# Searching films that contain sulfur for a chosen electron affinity

Among 12 films that contain sulfur, one with an electron affinity of 3.07 eV, within 0.10 eV, is wanted. The calculations are done with LAK in VASP, candidate by candidate. Before these calculations, the structures had been relaxed with another method, r2SCAN. From earlier calculations, the candidates have the following values of band gap.

| candidate | crystal structure | film | band gap (eV) |
|---|---|---|---|
| CuAgS(010) | Cmcm | 13.4 Å | 0.7 |
| Be4CdSe2S3(11-20) | R3m | 7.2 Å | 3.2 |
| Li2S(11-20) | P6_3/mmc | 7.8 Å | 3.7 |
| Na3SbS4(001) | I-43m | 17.8 Å | 2.8 |
| Ag3PS4(100) | Pmn2_1 | 15.1 Å | 2.3 |
| BaCSNCl(010) | P2_1/m | 9.3 Å | 4.6 |
| KSbS2(001) | C2/c | 8.8 Å | 1.7 |
| Mg3Se2S(10-10) | P-3m1 | 13.1 Å | 1.2 |
| Na2S(111) | antifluorite | 15.1 Å | 3.0 |
| Pb2TeS(11-20) | R-3m | 8.9 Å | 1.5 |
| CdS(11-20) | wurtzite | 6.2 Å | 2.6 |
| Zn2BeS3(11-20) | P3m1 | 7.3 Å | 3.8 |

For films that contain sulfur, a larger band gap has mostly gone together with a smaller electron affinity in earlier results, and this helps us decide which candidate to try.

First, we calculate Zn2BeS3(11-20). The result is 2.80 eV. Since the result is below the target, we look for a smaller band gap. Li2S(11-20), at 3.7 eV, gives 1.64 eV. For Li2S(11-20), the value moved away from the target, contrary to the rule of thumb. This shows that the band gap does not decide everything, and we continue. Since the result is below the target, we look for a smaller band gap. Ag3PS4(100), at 2.3 eV, gives 3.59 eV. Drawing a straight line through the previous two points, the target should be near a band gap of 2.7 eV. The nearest remaining candidate is Na3SbS4(001), at 2.8 eV, which gives 3.86 eV. Here the rule of thumb fails: the result for Na3SbS4(001) lies further from the target. Other things besides the band gap matter, and we go on. Since the result is above the target, we look for a larger band gap. Be4CdSe2S3(11-20), at 3.2 eV, gives 3.13 eV. The search ends here, as this crystal matches what we were looking for.